### Picking one of the crystals that contain arsenic by its band gap

Our goal is a crystal with a band gap of 2.602 eV, within 0.070 eV, among 10 crystals that contain arsenic. With PBE0@PBE in GPAW, we calculate one candidate at a time until we find one. The crystal structures used here had been relaxed beforehand with PBEsol. We can use the mean atomic mass, which is already known for all candidates, and which the table below lists.

| candidate | structure | mean atomic mass (u) |
|---|---|---|
| AlGaIn2As4 | Pm | 78 |
| Al2InAs3 | I-4m2 | 66 |
| TlAsI4 | Cmmm | 131 |
| Al4SbAsP2 | Pm | 46 |
| Ca3AsBr3 | Pm-3m | 62 |
| KAsO2 | Pbcm | 37 |
| Al2InAsP2 | P3m1 | 51 |
| Al3In5AsP7 | Cm | 59 |
| Ga2AsP | Cm | 61 |
| Al3As2P | P6_3mc | 44 |

Since earlier results for crystals that contain arsenic show that those with a higher mean atomic mass mostly have a smaller band gap, we let the mean atomic mass guide our choice. Our first choice is AlGaIn2As4. Its band gap is 1.688 eV. Because the value is below the target, we look for a lower mean atomic mass and take Al3In5AsP7 (59 u). Its result is 2.637 eV. So Al3In5AsP7 is the crystal we were looking for, with a value of 2.637 eV, found after two runs.